# Finding the biaxial strain in the (0001) plane that gives ZrSnO3 (R3m) a chosen maximum zone-centre phonon frequency without LO shift

At which biaxial strain in the (0001) plane does the maximum zone-centre phonon frequency without LO shift of ZrSnO3 (R3m) reach 576 cm⁻¹, to within 2 cm⁻¹? Calculations with r2SCAN in the unnamed plane-wave code are used to find out. Calculations can be run only at the following settings: -1, -0.5, 0, +0.5 and +1 %.

At 0 %, the starting point, the result is 587 cm⁻¹.

The result exceeds the target, but it does not tell us which way to go. A second run at +0.5 % gives 577 cm⁻¹. Since this is close enough to 576 cm⁻¹, the search ends at this point.